Which strain along [001] under uniaxial stress brings the uniaxial stress of K3W4O12 (Im-3m) to 3.117 GPa, give or take 0.800 GPa? The answer comes from PET-MAD-S 1.6 calculations in UPET. At present, the runs are limited to -2, -1, +1 and +2 %.

The search opens with a run at +2 %, which gives 6.981 GPa.

So far the result is too high, and more stretching needs more tensile stress. This points to +1 % as the next setting. It gives 3.632 GPa.

Since this lies within the tolerance of the target, no further runs are needed.